## The strain along [11-20] under uniaxial stress at which SnS2 (P6_3mc) reaches the wanted onset of strong absorption

The question was which strain along [11-20] under uniaxial stress brings the onset of strong absorption of SnS2 (P6_3mc) to 2.710 eV, give or take 0.009 eV. I answered it with r2SCAN+D3(BJ) runs in VASP. The calculations can only be done at -2, -1, 0, +1 and +2 %, so those are the values to pick from.

The starting point was 0 %, which gave 2.752 eV. The value was too high. With one point I didn't know the direction, so I tried +1 %. That gave 2.704 eV. This lies within the tolerance of the target. The search took two runs.